At what pressure does GaInAsN (R3m) have a lattice parameter c of 18.290 Å, within 0.020 Å? PBE runs in VASP 6.6.1 are used to find out. Runs are possible only at 0, 2, 4 and 8 GPa.

The first run, at 0 GPa, gives 18.766 Å.
Because pressure usually shortens the lattice parameters, a value that is too high calls for a move toward 2 GPa. There the result is 18.625 Å.
The last two results, joined by a straight line, point to about 6.8 GPa. At 8 GPa, the closest setting, the value is 18.285 Å.
That is within the tolerance of the target, so the search ends.